Strain along [100] under uniaxial stress and the uniaxial stress of Al2Ga2BiAs3 (Pm)

The strain along [100] under uniaxial stress is varied until the calculated uniaxial stress of Al2Ga2BiAs3 (Pm) comes within 0.090 GPa of −0.903 GPa. All runs use PET-MAD-S 1.6+D3(BJ) in UPET 0.3.1. No settings other than -1, -0.5, +0.5 and +1 % are accessible to calculation.

A first calculation at +0.5 % gives a value of 0.458 GPa. At this stage the result was too high. It is known that more stretching needs more tensile stress. Accordingly, the search moved to −1 %, where the calculated value was −0.867 GPa. This result lies within the tolerance, and the search ended.